### The Fermi velocity of crystals of the NiAs type and the search for a wanted value

The task is to find one of 9 crystals of the NiAs type whose Fermi velocity is 2.643 ×10⁵ m/s, within 0.200 ×10⁵ m/s. The Fermi velocity is obtained from calculations with WC in GPAW, made for a single candidate at a time. Before these calculations were made, the structures had been relaxed with a different method, PBEsol. What is known in advance is the mean atomic mass of each candidate, set out below.

| candidate | mean atomic mass (u) |
|---|---|
| TaN | 97.5 |
| ZrN | 52.6 |
| AlSb | 74.4 |
| WN | 98.9 |
| CoSe | 69.0 |
| ZrAs | 83.1 |
| VP | 41.0 |
| MnS | 43.5 |
| CrSe | 65.5 |

In earlier results for crystals of the NiAs type, the mean atomic mass and the Fermi velocity have mostly risen together, so that a higher mean atomic mass points to a higher Fermi velocity. This serves as a guide for the search. We begin with AlSb, for which the calculation gives 8.211 ×10⁵ m/s. Being too high, this points towards a lower mean atomic mass. The candidate MnS, with a mean atomic mass of 43.5 u, gives 2.599 ×10⁵ m/s. That agrees with 2.643 ×10⁵ m/s within the tolerance, so this crystal is the one we were looking for.